The question is at which share of Bi replaced by Sb the density of Bi3As5Te6 (Pm) reaches 6.24 g/cm³, within 0.04 g/cm³. I answered it with HSE06 calculations in VASP. For reference, the setup only allows runs at 0, 33.3, 66.7 and 100 %.

The first run, at 0 %, gives 7.07 g/cm³. That first value was too high, and because it came from the setting at the edge of the range, there's just one direction left to try. 33.3 % came next and gave 6.79 g/cm³. Going by a straight line through the previous two points, the target should be near 99 %. At 100 %, the nearest setting on offer, the result is 6.26 g/cm³. That meets the target: 100 % gives 6.26 g/cm³, against 6.24 g/cm³, after three runs.

For reference, this table lists every run from above in the order they were done.

| share replaced (%) | density (g/cm³) |
|---|---|
| 0 | 7.07 |
| 33.3 | 6.79 |
| 100 | 6.26 |